We want to find the number of layers at which WMoSe2S2 (Cm) has a band gap of 0.848 eV, within 0.030 eV. To find it, we use calculations with PBE+D3(BJ), carried out in the unnamed code. Calculations are available only at the following settings: 1, 2, 3 and 5 layers.

A first run at 3 layers yields 0.953 eV. The value is too high. Since one run cannot tell us in which direction to move, we try a second setting, 1 layer, and obtain 1.538 eV. Moving in that direction made things worse, so we try 5 layers on the opposite side and obtain 0.864 eV. This is within the tolerance of the target, so the search ends here.